Among 11 crystals of space group Immm, we look for a minimum direct gap of 3.62 eV, within 0.08 eV, by computing one candidate at a time with LAK in VASP. Before computing these values, we optimize the structures with PBEsol. The table below lists the mean atomic mass, which we know in advance for all candidates.

```
candidate,mean atomic mass (u)
Si3GeO8,23.74
Al2InN3,35.13
Hf3SnO8,65.18
Y2InN3,55.78
Sc2InN3,41.13
Ge3SnO8,38.72
K2PdS2,49.75
Pb3TeSe2,151.19
K2PdO2,43.32
AlGa2N3,34.74
Ga2InN3,49.38
```

The choice of candidates follows a trend seen in earlier results for crystals of space group Immm. In these, a higher mean atomic mass usually comes with a smaller minimum direct gap. For Si3GeO8, the first candidate, the calculation gives 5.02 eV. This is too high, so we turn to a crystal with a higher mean atomic mass: Hf3SnO8, with a mean atomic mass of 65.18 u, gives 3.63 eV. This makes it the crystal sought, and the search stops here.